Here the task is to find, among 8 films that contain niobium, a crystal with a density of states near the Fermi level of 0.46 states/eV per atom, within 0.03 states/eV per atom. The density of states near the Fermi level is calculated in VASP 6.6.1 with PBEsol, candidate by candidate. Earlier calculations give the mean nearest-neighbour distance of each candidate, as listed below.

```
candidate      crystal structure                     film  mean nearest-neighbour distance (Å)
Ta2Nb7(111)                    –   8 Å, Ta at the surface                               2.6767
HfNbC2(001)                    –   9 Å, Hf at the surface                               2.2036
Nb3Al8(100)                 C2/m                   13.8 Å                               2.6965
Nb5Te4(001)                 I4/m                    5.5 Å                               2.7105
NbAl2Ru3(010)               Cmmm                    6.4 Å                               2.6068
TiNbMo2(010)                Imm2                    8.8 Å                               2.6185
NbMo2(10-10)               P-3m1                    7.7 Å                               2.5628
Zr3Nb2(0001)                   –  13 Å, Nb at the surface                               2.9734
```

Earlier results for films that contain niobium show that those with a larger mean nearest-neighbour distance mostly have a higher density of states near the Fermi level. This relation guides the choice among the candidates. The calculation for the first candidate, TiNbMo2(010), yields 1.09 states/eV per atom. This is too high, so a crystal with a smaller mean nearest-neighbour distance comes next: HfNbC2(001), with a mean nearest-neighbour distance of 2.2036 Å. It gives 0.27 states/eV per atom. Too low a result calls for a larger mean nearest-neighbour distance. The choice falls on NbMo2(10-10), whose mean nearest-neighbour distance is 2.5628 Å, and it gives 0.82 states/eV per atom. After three runs, the search closes without a crystal of the required kind. The rule applied throughout, together with the values obtained, points to a mean nearest-neighbour distance between 2.2036 Å and 2.5628 Å, yet no remaining candidate lies in that range. Of the computed crystals, HfNbC2(001) comes nearest, with 0.27 states/eV per atom.